### A worked example: setting the transverse speed of sound of MgSe (rock salt) through the share of Se replaced by Te

This section shows how the share of Se replaced by Te needed for a transverse speed of sound of 2.716 km/s in MgSe (rock salt) can be found by calculation. We accept a deviation of 0.020 km/s and use PET-OMat-S in UPET. Only the settings 0, 16.7, 66.7, 83.3 and 100 % are available for the calculations.

At 0 %, the calculated value is 3.198 km/s.

Since the first run sat at the edge of the available settings and its value was too high, the remaining settings all lie on one side. Of these, 16.7 % is tried next and gives 2.994 km/s.

We are still short of the target, although the direction is right. We therefore proceed to 66.7 % and find 2.708 km/s.

This lies within the tolerance, and we stop the search at this point.